Target maximum zone-centre phonon frequency without LO shift of Cs2TeCl6 (Fm-3m): search over pressure

For Cs2TeCl6 (Fm-3m), the pressure is to be found at which the maximum zone-centre phonon frequency without LO shift equals 291.86 cm⁻¹ to within 1.00 cm⁻¹. The question is answered by calculations with PBEsol, using the unnamed plane-wave code. No settings other than 0, 1, 2 and 3 GPa were considered in the calculations.

The search is started at 3 GPa, where 299.32 cm⁻¹ is obtained. A value that was too high was obtained in the first run, which used one of the two extreme settings. The remaining candidates all lay on one side, and 1 GPa was taken next. The result was 285.14 cm⁻¹. By a linear estimate from the last two runs, the target lies at about 1.9 GPa. The run is made at the nearest available setting, 2 GPa, and gives 292.25 cm⁻¹. The deviation from the target is within the tolerance. The search was therefore closed.